## The mean nearest-neighbour distance of Ga2SeS (single layer) as a function of biaxial strain in its plane

Calculations with PBE, run in VASP, were set up to find the biaxial strain in its plane at which the mean nearest-neighbour distance of Ga2SeS (single layer) reached 2.4378 Å, give or take 0.0010 Å. Only a fixed set of settings was available for the simulations: -1, -0.5, 0, +0.5 and +1 %.

At 0 %, the starting point, the result was 2.4287 Å. The value so far was too low. Since stretching a crystal usually moves its atoms apart, the next run used +0.5 %, which gave 2.4334 Å. A linear estimate from the last two runs put the target near +0.97 %, so the run was made at +1 %, the closest setting available. It gave 2.4379 Å. This result fell within the tolerance, so no further runs were needed. In all, the search took three runs.

The table below lists every run described above, in the order in which it was made.

| strain (%) | mean nearest-neighbour distance (Å) |
|---|---|
| 0 | 2.4287 |
| 0.5 | 2.4334 |
| 1 | 2.4379 |